Our search covers 11 crystals that contain phosphorus. The target is a Young's modulus of 156 GPa with a tolerance of 3 GPa. Each step is one calculation with r2SCAN in VASP 6.6.1. For every candidate, the volume per atom is already known from earlier calculations. Here they are.

```
candidate	volume per atom (Å³)
SrCd2P2 (P-3m1)	24.024
In4As3P (Pmm2)	27.757
K4CdAsP (R3m)	37.254
NbP (WC type)	15.988
Mg3AsP (Pmm2)	22.758
YP (rock salt)	22.926
AlInSbP (R3m)	27.485
SrMg2P2 (P-3m1)	23.173
Al4Sb3P (Pmm2)	26.994
In4AsP3 (P-43m)	26.395
In3P2N (P3m1)	22.179
```

A trend from earlier results guides the choice. Among crystals that contain phosphorus, those whose volume per atom is larger mostly have a Young's modulus that is lower. The first candidate is NbP, which gives 297 GPa. We are above the target, so the next crystal should have a larger volume per atom. In4AsP3 fits, with 26.395 Å³, and gives 85 GPa. From the last two points, a straight line gives a volume per atom of about 22.910 Å³ for the target. We pick YP, whose volume per atom of 22.926 Å³ is nearest, and obtain 154 GPa. That value is near enough to the target, and we stop here with this crystal.